In this example we had 10 crystals of space group Fm-3m and wanted to find one with a linear thermal expansion coefficient at 300 K of 8.73 ×10⁻⁶/K, within 0.20 ×10⁻⁶/K. We calculated the linear thermal expansion coefficient at 300 K with PET-OMAD-S in UPET, one candidate at a time.

We began by looking up the bulk modulus of each candidate, which earlier calculations had already provided. These values are collected here.

```
candidate  bulk modulus (GPa)
VMo3                    240.5
V3W                     196.0
Li3Bi                    27.7
VW3                     265.6
NbMo3                   233.5
NbW3                    257.5
Ba2TiNbO6               169.2
TaMo3                   241.6
Sc6InSnC2               101.7
Sc6InSnB2                78.5
```

Our choice was guided by earlier results for crystals of space group Fm-3m. In those, a higher bulk modulus had mostly come with a smaller linear thermal expansion coefficient at 300 K.

1. We started with V3W. Its linear thermal expansion coefficient at 300 K was 7.69 ×10⁻⁶/K.
2. This was too low, so next we chose a crystal with a lower bulk modulus: Ba2TiNbO6, whose bulk modulus is 169.2 GPa. It gave 8.65 ×10⁻⁶/K.

That was close enough, and we had found the crystal we were after.